## The number of layers at which MoS2 (P6_3/mmc) reaches a target minimum direct gap

At which number of layers does MoS2 (P6_3/mmc) have a minimum direct gap of 1.87 eV, within 0.01 eV? We answer this question with LDA calculations in Quantum ESPRESSO. Our runs are limited to the settings 1, 2, 3 and 4 layers.

At 4 layers, our first run yields 1.79 eV. I start at one end of the range, and the result falls short. This leaves settings on one side only. With 2 layers, the value becomes 1.82 eV.

The last step goes in the right direction but not far enough, so we move on to 1 layer. This gives 1.87 eV. Since the value is within the tolerance, the search ends.